This section describes a search among 11 crystals that contain sodium for a refractive index of 1.625 (tolerance 0.040). Candidates were calculated sequentially with PBEsol in VASP 6.6.1.

Each candidate's minimum direct gap is already known from earlier calculations, and the values are tabulated as follows.

```
candidate,minimum direct gap (eV)
NaPF6 (Fm-3m),7.232
NaTa2AgO6 (Amm2),2.175
KNaSe (P4/nmm),2.143
Na2IBrO6 (Cm),3.979
NaLaTe2 (R-3m),2.078
NaGaSe2 (I-42d),1.737
Na2HCl (R-3m),3.981
BaNa4S2Cl2 (P4/mmm),2.360
Na3GaO3 (C2/m),2.514
Na2HgI4 (P-42m),1.939
NaAgCl2 (R-3m),2.480
```

Earlier results for crystals that contain sodium show that those with a larger minimum direct gap mostly have a lower refractive index, and this trend was used to guide the choice of candidates.

The first calculation, for KNaSe, yields a refractive index of 1.915.

As the result exceeds the target, we turned to Na3GaO3, whose minimum direct gap is larger (2.514 eV). The calculated value is 1.728.

Being above the target, this result points to a larger minimum direct gap. Na2IBrO6, with 3.979 eV, was therefore calculated next and gives 1.526.

After three runs, the search was stopped without a match. On the basis of the results obtained and the rule used to guide the search, the crystal sought should have a minimum direct gap between 2.514 eV and 3.979 eV, but none of the untried candidates falls within this range. The closest value found was that of Na2IBrO6, at 1.526.